Among 9 crystals that contain indium, one with an elastic constant C33 of 222.0 GPa within 9.0 GPa is sought. Candidates are calculated one after the other with PW91 using SIESTA 5.4.2.

Earlier calculations provide the volume per atom for every candidate. These values are collected below.

| candidate | volume per atom (Å³) |
|---|---|
| AlInO3 (R-3c) | 10.337 |
| Ba3In2Cl2O5 (I4/mmm) | 19.688 |
| AlIn2SbAs2 (I-4m2) | 29.679 |
| ScInO3 (R3c) | 12.675 |
| LuIn2Ge (P4/mmm) | 22.935 |
| InH2F (P4/mmm) | 15.817 |
| ScInN2 (R-3m) | 12.376 |
| LuAlIn2 (P4/mmm) | 22.505 |
| TaInO2 (P-6m2) | 14.390 |

The choice of candidates draws on earlier results for crystals that contain indium, which indicate that a larger volume per atom mostly goes together with a lower elastic constant C33. For ScInN2, the first crystal considered, the elastic constant C33 comes out as 336.8 GPa. Since the result exceeds the target, the next candidate is chosen with a larger volume per atom. This is LuAlIn2, with a volume per atom of 22.505 Å³, and its calculation yields 99.1 GPa. A linear estimate from the last two results puts the target near a volume per atom of 17.268 Å³. The closest remaining candidate is InH2F (15.817 Å³), which yields 222.3 GPa. As this value is within the tolerance of the target, the search is concluded, and this crystal is the one sought.